We search 10 crystals of space group P4/mmm that contain oxygen for a shear modulus of 39.84 GPa, within 3.00 GPa, calculating one candidate at a time with PBEsol in VASP.

Values of the formation energy for all candidates were available from earlier calculations and are collected below.

```
candidate,formation energy (eV/atom)
Rb2Zr2O5,-2.78
BaSrTi2O6,-3.25
RbHf2GaO6,-2.73
Rb2Hf2O5,-2.85
Sr2ZrTiO6,-3.30
LuYAl2O6,-3.31
BaHf2SnO6,-3.01
MgFeO2,-1.67
BaSbPO2,-1.15
NaInO,-0.96
```

Earlier results for crystals of space group P4/mmm that contain oxygen show that those with a higher formation energy mostly have a lower shear modulus. This trend guides the choice of candidates. A first calculation for BaHf2SnO6 gives 93.75 GPa. Being above the target, this calls for a higher formation energy. BaSbPO2, at -1.15 eV/atom, gives 53.85 GPa. This is too high, so a crystal with a higher formation energy is next: NaInO, with a formation energy of -0.96 eV/atom. It gives 37.88 GPa. The crystal matches the target value 39.84 GPa within the tolerance, which ends the search.